Adjusting biaxial strain in the (0001) plane to reach a target volume per atom in ZnBeSe2 (R3m)

We want the biaxial strain in the (0001) plane at which ZnBeSe2 (R3m) has a volume per atom of 19.71 Å³, with a tolerance of 0.02 Å³. Each run is a PBEsol calculation in Quantum ESPRESSO. Runs can be done at 0, +0.5, +1 and +1.5 %, and at no other setting.

The first run, at +1 %, gives 19.87 Å³. The next run uses 0 % and gives 19.58 Å³. This choice follows from two facts: the value so far is too high, and stretching a crystal usually gives it more volume. A straight line through the last two runs reaches the target at about +0.45 %. The nearest available setting is +0.5 %, and it gives 19.72 Å³. No further runs are needed, because this value is within the tolerance. In total, the search took three runs.